# Bulk modulus among crystals that contain tantalum

For 11 crystals that contain tantalum, the bulk modulus is calculated successively with PET-OMAD-S in UPET 0.3.1 until one is found with a value of 339.6 GPa, within 5.0 GPa.

Earlier calculations provide the formation energy of each candidate, as listed in the following table.

| candidate | structure | formation energy (eV/atom) |
|---|---|---|
| Hf3Ta2Nb2N7 | R3m | -1.482 |
| TaMoN2 | P-3m1 | -0.862 |
| Ta12Si2GeSn | Fm-3 | -0.227 |
| TaNbRh6 | P4/mmm | -0.588 |
| TaRuWMo | F-43m | -0.105 |
| ZrTaSi2 | Pmmm | -0.429 |
| Ta2NbW3 | Cmmm | -0.039 |
| TaNb2VAs2P2 | Pmm2 | -0.842 |
| TaNb4C5 | R-3m | -0.641 |
| TaC | P6_3/mmc | -0.468 |
| Ta3VC4 | Pmmm | -0.620 |

For crystals that contain tantalum, the bulk modulus has been found in most cases to decrease as the formation energy increases, which informs the selection of the next candidate.

The first candidate is Ta2NbW3, and its bulk modulus comes out at 227.0 GPa. Since the value falls short of the target, the search turns to a crystal with a lower formation energy, namely TaMoN2 (-0.862 eV/atom). The result is 336.7 GPa. This crystal is therefore the one sought, and the search concludes.